### Finding the right biaxial strain in the (001) plane for a target band gap of Al2O3 (C2/m)

At what biaxial strain in the (001) plane is the band gap of Al2O3 (C2/m) equal to 4.838 eV, within 0.020 eV? We settle this with PBE calculations in Quantum ESPRESSO. The geometries come from an earlier relaxation with PBEsol. Only the settings -4.5, -3, -1.5 and 0 % can actually be computed here.

The first run, at 0 %, gives 4.676 eV. We started at the edge of the range and landed too low. From here the search can only go one way, so we try −1.5 %. This gives 4.827 eV. This lands close enough to 4.838 eV, and we stop.